### Selection of crystals that contain tellurium with a given effective hole mass

We search 14 crystals that contain tellurium for an effective hole mass of 2.400 mₑ, within 0.060 mₑ, calculating one candidate at a time with PBE+D3(BJ) in VASP 6.6.1.

The following table gives each candidate with its band gap, taken from earlier calculations.

| candidate | structure | band gap (eV) |
|---|---|---|
| Al2TeSe | P-6m2 | 0.8 |
| Ga6In2TeSe7 | P3m1 | 0.4 |
| WMoTeSe2S | Pm | 0.7 |
| Al2Ga2Te2SeS | P3m1 | 0.7 |
| Li2TeO3 | C2/c | 3.3 |
| In6TeSe3S2 | Cm | 0.5 |
| Ga4TeSe3 | P2/m | 0.6 |
| Zn2TeSe | P3m1 | 0.5 |
| ScSb3Te5Se | Pm | 0.4 |
| Ag2TeO3 | Pma2 | 1.3 |
| ZnBe2CdTe4 | Cm | 1.8 |
| Bi2Te2S | R3m | 0.6 |
| Mo4TeSe4S3 | Pm | 0.5 |
| WMo3TeS7 | P3m1 | 0.4 |

Among crystals that contain tellurium, a larger band gap has mostly gone with a larger effective hole mass in earlier results, and the search uses this as a guide.

A first calculation for Bi2Te2S gives 0.157 mₑ. The value is too low, so we turn to Li2TeO3, whose band gap is larger at 3.3 eV. Its result is 2.362 mₑ. Li2TeO3 meets the target with 2.362 mₑ, after two runs.